**Searching crystals of space group P-62m for a target transverse speed of sound**

Among 9 crystals of space group P-62m, I want one whose transverse speed of sound is 3.53 km/s, within 0.06 km/s. I run PET-OMat-S in UPET, one candidate after another. The mean atomic mass is known in advance for all candidates:

```
candidate    mean atomic mass (u)
W6Si2Ge                       137
ZrHfSn                        129
ZrHfAl2Au2                    120
LiLaNi                         68
Ti3Co3SiGe2                    55
Y3TiO6                         41
Hf3As2S3                       98
NbRuB                          68
Zr3Ti3SiGe2                    66
```

I rely on a trend seen in earlier results for crystals of space group P-62m: a higher mean atomic mass usually means a lower transverse speed of sound. I start with W6Si2Ge. Its transverse speed of sound comes out at 1.95 km/s. That is below the target. Next is Zr3Ti3SiGe2, with a lower mean atomic mass of 66 u. Result: 3.37 km/s. The last two results, joined by a straight line, point to a mean atomic mass of about 58 u. I pick Ti3Co3SiGe2, at 55 u, and get 3.51 km/s. That matches 3.53 km/s, so the search ends here.